### The share of P replaced by Sb at which InP (zinc blende) reaches the wanted volume per atom

Our aim was to tune the share of P replaced by Sb until the volume per atom of InP (zinc blende) came within 0.50 Å³ of 31.06 Å³. All runs were done in MACE with MACE-MPA-0. The calculations could be done at 0, 25, 50, 75 and 100 % only.

The run at 0 % comes out at 26.72 Å³.

The value from the first run, at the extreme setting, was too low. With only one direction left to go, we moved on to 25 %. This run gave 28.85 Å³.

The linear estimate from the last two runs is about 51 %. We used 50 %, the nearest available setting, which gives 31.19 Å³.

That is within the tolerance, so the search stops here.